Which of 14 crystals of space group P1 has a longitudinal speed of sound of 3.2 km/s, within 0.2 km/s? The longitudinal speed of sound is calculated one candidate at a time with PET-OMat-S in UPET. For each candidate, the mean atomic mass is known in advance. The values are:

```
candidate     mean atomic mass (u)
Li2AlGaTeSe3                 59.39
Al8Ag3Au4Pt                  95.15
Si8GeSn3                     54.45
Mg4HfSi2SnN8                 35.17
Mg3ZnSi4N8                   22.67
Al3In2BN6                    33.79
HfTiV2O8                     38.02
ScAgTeS                      78.12
ZnCd6HgSe8                   98.26
TlAgTeS                     117.98
Al8AgAu4Pt3                 106.05
HfSi4GeN8                    33.97
Li2AlGa2Ge                   42.16
In4TeSeS4                    79.41
```

For crystals of space group P1, a higher mean atomic mass mostly goes with a lower longitudinal speed of sound. The choice of candidate follows this. First candidate: Li2AlGa2Ge. Result: 4.4 km/s. The value is above the target, so we pick a higher mean atomic mass. Li2AlGaTeSe3 has 59.39 u and gives 3.8 km/s. A linear estimate from the last two results gives a mean atomic mass of about 76.62 u. The closest remaining candidate is ScAgTeS (78.12 u), which gives 3.3 km/s. This is the crystal sought. The search ends after three runs.